What thickness of a film with (010) faces gives Pt3Se4S2 (C2/m) a work function of 5.64 eV, within 0.01 eV? LDA calculations in SIESTA 5.4.2 provide the answer. The structures were relaxed beforehand with PBEsol. The choice is limited to 5.6, 11.1, 16.7 and 22.2 Å, since runs are possible only there.

The search starts at 16.7 Å, which gives 5.40 eV.

Too low, but a single run gives no direction. A second run at 11.1 Å gives 5.44 eV.

The last step went the right way but not far enough, so the next run is at 5.6 Å. It gives 5.64 eV.

This meets the target of 5.64 eV within the tolerance after three runs.